At which biaxial strain in the (001) plane does the strain normal to the plane of Ni3IrSi3Ge (Pm) reach -1.70 %, within 0.20 %? Calculations with PET-MAD-S 1.6 in UPET 0.3.1 answer this. The available settings are -1.5, -0.75, +0.75 and +1.5 %. No others can be used.

First, a run at -0.75 %. It gives 0.79 %.

The current result is too high. Because a crystal that is stretched in a plane usually gets thinner across it, the search turned to +0.75 %, which gave -0.81 %.

A straight line through the last two runs reaches the target at about +1.58 %. The nearest available setting is +1.5 %. It gives -1.59 %.

The value falls within the tolerance. The search took three runs in all.